The question is which of 11 crystals with the wurtzite structure has a minimum direct gap of 3.001 eV, within 0.100 eV. The minimum direct gap is calculated with r2SCAN in VASP 6.6.1, one candidate at a time. The calculations start from structures relaxed earlier with PBE. The mean atomic mass of each candidate is already known and is listed below.

| candidate | mean atomic mass (u) |
|---|---|
| BP | 21 |
| GaP | 50 |
| CdSe | 96 |
| SiGe | 50 |
| MgTe | 76 |
| CdS | 72 |
| ZnTe | 96 |
| ZnS | 49 |
| AlN | 20 |
| SiC | 20 |
| AlP | 29 |

For crystals with the wurtzite structure, earlier results show that a higher mean atomic mass mostly goes with a smaller minimum direct gap, and this guides the choice.

Starting with CdS, the result is 1.575 eV. Since the result is too low, ZnS is taken next, with its lower mean atomic mass of 49 u. It gives 2.635 eV. This result is too low, so a crystal with a lower mean atomic mass is taken next: AlP, with a mean atomic mass of 29 u. It gives 2.855 eV. The result is too low, which points to a lower mean atomic mass. The next candidate is therefore AlN, with a mean atomic mass of 20 u, and it gives 4.691 eV. The last two results, joined by a straight line, point to a mean atomic mass of about 28 u. Of the remaining crystals, BP, with 21 u, is closest and gives 2.935 eV. This crystal matches the target, and the search ends here.